Target: a mean nearest-neighbour distance of 1.92 Å for ZnSb2O6 (P4_2/mnm), within 0.01 Å, reached by adjusting the thickness of a film with (001) faces. Method: SevenNet-0, in SevenNet 0.13.0. Within this protocol, a run can be made at each of 4.7, 9.3, 14 and 18.7 Å, and at no setting outside this list.

Starting at 18.7 Å, the result is 1.99 Å. The value obtained at the extreme setting used first is too high. This leaves only the settings on one side to be examined, beginning with 9.3 Å, for which the calculation gives 1.96 Å.

The change was in the right sense but too small. A run further along, at 4.7 Å, returns 1.92 Å. With this the target of 1.92 Å is met within the tolerance, and the search is complete.